## Matching a desired ionisation energy within films that contain magnesium

This study searches 10 films that contain magnesium for an ionisation energy of 6.0 eV within 0.1 eV. Each candidate is evaluated in turn with PBEsol as implemented in GPAW.

The candidates are listed below together with their band gap, as obtained in earlier calculations.

| candidate | crystal structure | film | band gap (eV) |
|---|---|---|---|
| Mg3Se2S(11-20) | P3m1 | 6.2 Å | 2.7 |
| Mg2ZnO3(10-10) | P-3m1 | 5.2 Å | 1.3 |
| MgSnO2(010) | P2_1/m | 5.3 Å | 1.5 |
| Mg2AsCl(11-20) | R3m | 6.5 Å | 0.7 |
| MgZnCd2S4(11-20) | P3m1 | 10.0 Å | 2.1 |
| MgZnTe2(11-20) | R3m | 11.0 Å | 1.9 |
| MgO(110) | rock salt | 6.0 Å | 2.0 |
| CsMgCl3(10-10) | P6_3/mmc | 18.7 Å | 5.2 |
| MgGeO3(11-20) | R-3 | 9.9 Å | 2.6 |
| MgCd2Te3(010) | Imm2 | 13.7 Å | 1.6 |

Earlier results for films that contain magnesium indicate that those with a larger band gap mostly also have a higher ionisation energy, and this trend guides the choice of candidates.

The initial calculation, for Mg2AsCl(11-20), returns an ionisation energy of 4.6 eV. With the value too low, a larger band gap is sought, and Mg3Se2S(11-20) (2.7 eV) is selected. It returns 6.0 eV. The target is reproduced within the tolerance, and this crystal is accordingly selected.